The question is at which biaxial strain in the (0001) plane the density of MgZn2O3 (P3m1) reaches 4.69 g/cm³, within 0.01 g/cm³. Calculations with CHGNet 0.3.0 in the chgnet package answer it. Runs are available only at the following settings: -3, -2, -1 and 0 %.

The search starts at 0 %. The value there is 4.55 g/cm³. The result up to now is too low. The relevant fact is that stretching a crystal usually lowers its density. This points toward −1 %. At −1 % the value is 4.59 g/cm³. A straight line through the last two runs reaches the target at about −3.5 %. The nearest available setting is −3 %. It gives 4.69 g/cm³. This lies within the tolerance, and the search ends.